### Screening of crystals of space group Pm for a prescribed maximum zone-centre phonon frequency without LO shift

Target: maximum zone-centre phonon frequency without LO shift of 669.62 cm⁻¹, tolerance 20.00 cm⁻¹. Candidates: 13 crystals of space group Pm. Method: SevenNet-l3i5. Program: SevenNet 0.13.0. Calculations are made one candidate at a time.

Values of mean nearest-neighbour distance for all candidates are available from earlier calculations and are given in the table.

```
candidate,mean nearest-neighbour distance (Å)
TiTaNbC3,2.2058
SiGe2Sn3N8,1.9010
Mg2ZnCdO4,2.0157
Zn2Cd2Se3S,2.4849
ZrPt3Si4,2.4903
SiGeSn2O8,1.9178
TaSi3Ge2C2,2.0246
CoCu4Ag,2.5324
Cu4AgPt,2.5868
Ni3IrSi3Ge,2.3350
Ti4PtSi3,2.5276
Ni3PtGe4,2.3974
Ni3RuSi4,2.3199
```

The choice is guided by earlier results for crystals of space group Pm: in these, the maximum zone-centre phonon frequency without LO shift is mostly lower where the mean nearest-neighbour distance is larger.

The search begins with Zn2Cd2Se3S, which gives 270.27 cm⁻¹. Since the value falls short of the target, the search moves to a smaller mean nearest-neighbour distance. TaSi3Ge2C2, at 2.0246 Å, gives 822.44 cm⁻¹. From a linear estimate, the target corresponds to a mean nearest-neighbour distance near 2.1520 Å. TiTaNbC3, with 2.2058 Å, is the nearest remaining choice and gives 681.41 cm⁻¹. The result agrees with the target of 669.62 cm⁻¹ within the tolerance. This crystal is therefore the one sought, found after three runs.